**Screening films that contain oxygen by electron affinity**

To find which of 11 films that contain oxygen reaches an electron affinity of 4.42 eV (within 0.20 eV), I ran HSE06@PBE in GPAW 26.7.0 on one candidate after another. For the structures I used PBE relaxations done in advance, with a different method from the one used here.

I collected the band gap of the candidates from earlier calculations in this table:

```
candidate     crystal structure    film  band gap (eV)
KBiO3(11-20)               R-3c   6.0 Å          1.267
Ga2O3(0001)                R-3c   6.8 Å          4.518
SnSiO4(110)            I4_1/amd   7.0 Å          3.329
LiSiNO(100)              Pca2_1   7.9 Å          4.928
CsClO4(001)               F-43m  16.2 Å          7.083
MgSiO3(100)                C2/m  18.8 Å          6.250
AlGaO3(100)                C2/m  11.9 Å          4.831
Zn3SO2(100)                Imm2   7.0 Å          3.235
Al4GeO8(001)               C2/m  15.2 Å          3.641
Na2HgO2(100)             I4/mmm   6.9 Å          2.432
MgZnO2(001)            I4_1/amd   8.6 Å          2.948
```

For films that contain oxygen, earlier results show that those with a larger band gap mostly have a smaller electron affinity, so I used that to guide the choice. I began with SnSiO4(110). Its electron affinity comes out at 5.90 eV. Since the value is too high, the next choice is LiSiNO(100), whose band gap is larger at 4.928 eV. The result is 2.04 eV. A straight line through the last two results puts the target at a band gap of about 3.942 eV. Of the candidates left, Al4GeO8(001) comes nearest with 3.641 eV, and it gives 4.30 eV. That matches 4.42 eV, so this is the crystal I was after, found in three runs.